Suppose we want the mean nearest-neighbour distance of AlSb (zinc blende) to be 2.707 Å, within 0.002 Å. At which biaxial strain in the (001) plane does this happen? We find out through calculations with PBEsol, run in Quantum ESPRESSO. Only 0, +1.5, +3 and +4.5 % are available as settings for the runs, and any answer must be chosen from among them.

To get started, we calculate at 0 % and obtain 2.665 Å. With a value that is too low, we can use what physics tells us to pick the next setting. In this case stretching a crystal usually moves its atoms apart, which points toward +1.5 %, and that setting gives 2.679 Å. A linear estimate from the last two runs points to roughly +4.5 %. The nearest setting we can use is +4.5 %, which gives 2.706 Å. This is close enough to 2.707 Å to count as a match, so no further runs are needed. In total we made three runs.